## Search among crystals that contain selenium for a target minimum direct gap

Among 9 crystals that contain selenium, a minimum direct gap of 1.014 eV, within 0.020 eV, is sought. Each candidate is calculated in turn with optB88-vdW in VASP 6.6.1. The crystal structures had been relaxed with r2SCAN+rVV10 before these calculations. The mean atomic mass of each candidate is already known:

```json
[
  {"candidate": "Mo2Te3Se", "structure": "P3m1", "mean atomic mass (u)": 109},
  {"candidate": "WMo3Te7Se", "structure": "P3m1", "mean atomic mass (u)": 120},
  {"candidate": "Sn3Sb6Te11Se", "structure": "Cm", "mean atomic mass (u)": 122},
  {"candidate": "Sn3Bi6Te11Se", "structure": "Cm", "mean atomic mass (u)": 147},
  {"candidate": "BiSb3Te2Se4", "structure": "Cm", "mean atomic mass (u)": 115},
  {"candidate": "Ge2SeS", "structure": "Pm", "mean atomic mass (u)": 64},
  {"candidate": "W2Te3Se", "structure": "P3m1", "mean atomic mass (u)": 138},
  {"candidate": "GeSnSeS", "structure": "P2_1/m", "mean atomic mass (u)": 76},
  {"candidate": "Sc3BiTe2Se4", "structure": "Cm", "mean atomic mass (u)": 91}
]
```

Within crystals that contain selenium, earlier results show mean atomic mass and minimum direct gap mostly moving in opposite directions, a higher mean atomic mass with a smaller minimum direct gap. This guides the search.

1. The search starts with Sn3Sb6Te11Se, which gives 0.277 eV.
2. The result lies below the target, so Ge2SeS is tried next, as its mean atomic mass is lower (64 u). It gives 1.015 eV.

This meets the target within the tolerance, so the search ends here with this crystal.